### Locating a required effective hole mass among crystals that contain nitrogen

Calculations with PBEsol in VASP 6.6.1 are used to find which of 11 crystals that contain nitrogen has an effective hole mass of 0.9 mₑ to within 0.1 mₑ, treating one candidate at a time.

Values of the band gap from earlier calculations are available for all candidates and are collected below.

```
candidate,band gap (eV)
Y2Sc4GaInN8 (Fmm2),0.6
Y5AlN6 (P31m),1.6
ScGa2InN4 (R-3m),1.3
HfGeN2 (R3m),0.4
Al2In3BN6 (P31m),0.8
Hf3Sn3N8 (R-3m),1.9
Zr3N2O3 (Cmc2_1),2.8
LaTaN2O (Fmmm),0.6
Y2Sc2GaN5 (R3m),0.3
Ba2H3NO6 (P-62m),2.6
ScInN2 (Pmma),1.0
```

Earlier results show a trend for crystals that contain nitrogen: those with a larger band gap mostly have a larger effective hole mass. Candidates are chosen with this in mind. For Y5AlN6, the first candidate, the result is 0.5 mₑ. To bring the result up, a candidate with a larger band gap is needed. The next calculation is for Ba2H3NO6, with a band gap of 2.6 eV, and gives 1.3 mₑ. A straight line through the last two results puts the target at a band gap of about 2.1 eV. Of the remaining candidates, Hf3Sn3N8 comes closest (1.9 eV), and it gives 0.9 mₑ. With this result inside the tolerance, the search identifies this crystal as the one sought.